## Selection by bulk modulus within a set of crystals of space group R-3m that contain silicon

Using PBEsol in the unnamed code, we calculated the bulk modulus for one candidate at a time in order to find which of 12 crystals of space group R-3m that contain silicon reaches 159.37 GPa within 8.00 GPa. Values of mean nearest-neighbour distance for each candidate, taken from earlier calculations, are listed below.

| candidate | mean nearest-neighbour distance (Å) |
|---|---|
| TaNiSi4 | 2.35 |
| ZrNiSi4 | 2.37 |
| SrSi2 | 2.70 |
| Co3Ir2Si10 | 2.32 |
| SiSn | 2.54 |
| TiNiSi4 | 2.35 |
| SiSn4 | 2.69 |
| HfNiSi4 | 2.37 |
| SiGe5N8 | 1.91 |
| TaSiGe2 | 2.57 |
| Si4Ge | 2.36 |
| TaSiC2 | 2.09 |

For crystals of space group R-3m that contain silicon, previous calculations indicate that those with a larger mean nearest-neighbour distance mostly have a lower bulk modulus, and the next candidate was chosen on this basis. TaSiC2 was calculated first, with a bulk modulus of 292.80 GPa. With the result above the target, the search moved to TaSiGe2, whose mean nearest-neighbour distance is larger at 2.57 Å, and obtained 115.25 GPa. Since the value was too low, ZrNiSi4 was calculated next, its mean nearest-neighbour distance of 2.37 Å being smaller. The result was 141.44 GPa. Joining the last two results by a straight line gives a mean nearest-neighbour distance of approximately 2.23 Å for the target. The candidate nearest to this, Co3Ir2Si10 (2.32 Å), returned 190.15 GPa. The result lies above the target. The next candidate, Si4Ge, has a larger mean nearest-neighbour distance (2.36 Å) and gave 88.83 GPa. With the result below the target, the search moved to TaNiSi4, whose mean nearest-neighbour distance is smaller at 2.35 Å, and obtained 161.65 GPa. This crystal thus satisfies the target of 159.37 GPa and concludes the search.